Among 8 crystals of space group P4/mbm that contain phosphorus, we look for one with a density of 2.68 g/cm³, within 0.10 g/cm³, calculating each candidate separately with PBE in the unnamed code. Each candidate is listed here with its mean atomic mass, which needs no new calculation.

```
candidate  mean atomic mass (u)
BiP2                         90
Ca2P3                        35
GaP2                         44
BaCa2P2                      56
Al2P3                        29
B3P2                         19
Zr3P2                        67
P                            31
```

Within crystals of space group P4/mbm that contain phosphorus, those with a higher mean atomic mass have mostly shown a higher density in earlier results, and this guides the search.

First in line is GaP2, with a calculated value of 3.93 g/cm³. Since the value is too high, we turn to B3P2, with a lower mean atomic mass of 19 u. The result is 2.74 g/cm³. This is the crystal that was sought, and no further candidates need to be checked.